**Screening crystals that contain lead for a specified net spin moment per atom**

Out of 12 crystals that contain lead, I looked for one with a net spin moment per atom of 1.8 μB, within 0.1 μB. Each candidate was calculated in turn using PBEsol in FLEUR. Prior to the calculations reported here, each structure was relaxed with PBE. Earlier calculations give the density of states near the Fermi level for every candidate, as shown in the following table.

```
candidate                 DOS within 0.2 eV of the Fermi level (states/eV per atom)
FePbO2 (P4/mmm)                                                                0.54
MnCo2RuPb2 (P-3m1)                                                             0.56
Mn6GePb (P4/mmm)                                                               1.01
Fe2Co4SiPb (R-3m)                                                              0.65
NbRuPb2O6 (P4/mmm)                                                             0.31
CoHgPb4 (I422)                                                                 0.95
GdMnPb (P6_3/mmc)                                                              1.56
TiNbPb2O6 (P4/mmm)                                                             0.25
Co6PbSb (P4/mmm)                                                               1.65
La2FeMoPb2 (P-4m2)                                                             1.43
Co3PbC (Pm-3m)                                                                 0.80
VPbO3 (cubic perovskite)                                                       0.38
```

Earlier results for crystals that contain lead show that those with a higher density of states near the Fermi level mostly have a larger net spin moment per atom, and this was used to guide the choice of candidates.

First, NbRuPb2O6 was calculated, and the result is 0.1 μB.

The value is below the target, so the next candidate has a higher density of states near the Fermi level. This is Mn6GePb (1.01 states/eV per atom), which gives 1.8 μB.

Since this is within the tolerance, the search ended here with the crystal that was being looked for, having needed two runs.